The goal is the biaxial strain in the (10-10) plane at which TeO3 (R-3c) has a minimum direct gap of 1.48 eV, to within 0.02 eV. Each run uses TPSS in VASP 6.6.1. The structures were relaxed beforehand with r2SCAN. The choice of setting is limited to -1.6, -0.8, 0, +0.8 and +1.6 %.

Start at +0.8 %. This gives 1.53 eV. The value is too high. One run cannot tell the direction. We try +1.6 % next and get 1.41 eV. Result of the search: no setting fits. 1.48 eV sits between the values for the neighbours +0.8 % and +1.6 %, and both are too far off. The nearer is +0.8 %, at 1.53 eV. Joining the two results by a straight line gives about +1.13 %.